# Which biaxial strain in the (010) plane brings Pt2SiGe (Pmn2_1) to the set volume per atom

The question is at which biaxial strain in the (010) plane the volume per atom of Pt2SiGe (Pmn2_1) comes to 15.534 Å³, within 0.010 Å³. It is settled by PBEsol calculations run in VASP. Possible settings: -0.5, 0, +0.5 and +1 % only.

Run one is at +0.5 % and gives 15.598 Å³. Next run: 0 %, chosen because the value is too high and stretching a crystal usually gives it more volume. It gives 15.529 Å³. The search ends with this run, as the result lies within the tolerance. By interpolation between the runs, the setting for exactly 15.534 Å³ is about +0.036 %.